# A crystal with a chosen density among crystals that contain phosphorus

This entry follows a search among 10 crystals that contain phosphorus for a density of 3.1 g/cm³, to within 0.1 g/cm³. Each candidate was calculated in turn with PET-OMAD-S+D3(BJ) in UPET.

Below are the candidates with their mean atomic mass, a property known in advance.

| candidate | mean atomic mass (u) |
|---|---|
| Al2Ga4P5N (C2) | 41.8 |
| Al6SbAsP4 (Cm) | 40.2 |
| CaZn2P2 (P-3m1) | 46.6 |
| ZnSiAsP (P-4) | 49.8 |
| AlIn3As2P2 (Fmm2) | 72.9 |
| NaCdP (P6_3mc) | 55.5 |
| Al3GaAs2P2 (Pm) | 45.3 |
| Al2Ga3P5 (R3m) | 41.8 |
| Ga2InAs2P (P3m1) | 72.5 |
| Mg6P3BrCl2 (R32) | 32.5 |

Earlier results for crystals that contain phosphorus show that those with a higher mean atomic mass mostly have a higher density. This guides the choice of the next candidate.

The search begins with Al2Ga4P5N, which gives 3.9 g/cm³. The result lies above the target. We therefore moved to a lower mean atomic mass and tried Mg6P3BrCl2 (32.5 u), which gives 2.4 g/cm³. A straight-line estimate through the last two results lands at a mean atomic mass of about 36.8 u. Since Al6SbAsP4, at 40.2 u, is closest among the rest, it was run next and gave 3.1 g/cm³. This crystal meets the target of 3.1 g/cm³ and is the one we wanted. The search took three runs.